Adjusting pressure to reach a chosen lattice parameter a in Al2SbP (P4/mmm)

The aim of this search is to find the pressure at which the lattice parameter a of Al2SbP (P4/mmm) reaches 3.786 Å, within 0.004 Å. Each setting is checked by a calculation with r2SCAN+D3(BJ) in VASP 6.6.1. No runs can be made between the listed settings, which are 0, 1.5, 3 and 6 GPa.

Starting at 0 GPa, the workflow obtains 3.831 Å.

It is known that pressure usually shortens the lattice parameters. With the value so far too high, the workflow continues on the side this indicates and calculates 3 GPa, which yields 3.786 Å.

The result is within the tolerance, so the workflow accepts it and stops the search.